The search covers 12 films that contain germanium. The goal is a minimum direct gap within 0.10 eV of 1.51 eV, computed with r2SCAN in the unnamed plane-wave code for one candidate after another.

From earlier calculations, the candidates have the following mean nearest-neighbour distances:

| candidate | crystal structure | film | mean nearest-neighbour distance (Å) |
|---|---|---|---|
| SiGeN2O(100) | P2_1 | 4.8 Å | 1.6476 |
| K2Ge2Pb2O7(10-10) | P-3 | 15.0 Å | 1.9622 |
| Ti2GeSnO8(010) | Immm | 9.8 Å | 1.8965 |
| Sc2Ge2Te4Se(010) | Cm | 11.5 Å | 2.7114 |
| HgGeS(11-20) | P3m1 | 8.9 Å | 2.4918 |
| BaAlGeF(101) | P4/nmm | 3.9 Å | 2.5201 |
| ZrGeTe4(110) | Cmc2_1 | 11.6 Å | 2.7245 |
| Si3GeSnC3(11-20) | P3m1 | 6.7 Å | 1.9266 |
| Ag2GeTeS2(010) | Imm2 | 17.8 Å | 2.3756 |
| Cu2GeTeS2(100) | Imm2 | 7.8 Å | 2.2800 |
| CaMgGe(110) | half-Heusler | 4.8 Å | 2.7790 |
| SrGeF6(110) | Fm-3m | 8.9 Å | 1.8678 |

The choice follows a trend from earlier results for films that contain germanium: where the mean nearest-neighbour distance is larger, the minimum direct gap is mostly smaller.

The search starts with Si3GeSnC3(11-20), which yields 0.80 eV.

The last result is below the target, so SiGeN2O(100) follows, whose mean nearest-neighbour distance of 1.6476 Å is smaller. It yields 3.42 eV.

A straight line through the two latest results reaches the target at a mean nearest-neighbour distance near 1.8510 Å. SrGeF6(110) has the closest mean nearest-neighbour distance of the remaining crystals, 1.8678 Å, and yields 5.56 eV.

Contrary to what its mean nearest-neighbour distance suggests, the value for SrGeF6(110) moved away from the target. Factors other than the mean nearest-neighbour distance matter, and the search goes on. Since the value exceeds the target, we pick Ti2GeSnO8(010), with a larger mean nearest-neighbour distance of 1.8965 Å. Its result is 1.50 eV.

This crystal is the match, and the search concludes.